Calculations with PBE, run in VASP, were set up to find the biaxial strain in the (001) plane at which the density of TaWMo2P4 (Pmm2) reached 9.469 g/cm³, give or take 0.020 g/cm³. Only a fixed set of settings was available for the simulations: -1.6, -0.8, 0, +0.8 and +1.6 %.

The initial run was made at −1.6 % and gave 9.647 g/cm³.

With the current value too high, the search drew on a basic fact: stretching a crystal usually lowers its density. Following it, the next run was made at −0.8 % and gave 9.560 g/cm³.

A straight line through the last two runs reached the target at about +0.04 %. The nearest available setting was 0 %, which gave 9.472 g/cm³.

That was close enough to 9.469 g/cm³, and the search ended after three runs.